Our goal here is a mean nearest-neighbour distance of 2.630 Å for ScGeSe2I (I-4m2), within 0.001 Å. We vary the biaxial strain in the (001) plane and calculate each setting with LDA in CP2K. Here the calculations cover -2.4, -1.6, -0.8 and 0 % and no other settings.

We begin with 0 %, which gives 2.646 Å. Right now we are too high. Here the physics helps: stretching a crystal usually moves its atoms apart. That points us to -0.8 %, which gives 2.641 Å. A straight line through our last two results says about -2.56 %. We pick -2.4 %, the setting nearest to it, and get 2.630 Å. Close enough: the result sits within the tolerance, so the search ends here.

This table collects the runs described above, in the order we did them.

| strain (%) | mean nearest-neighbour distance (Å) |
|---|---|
| 0 | 2.646 |
| -0.8 | 2.641 |
| -2.4 | 2.630 |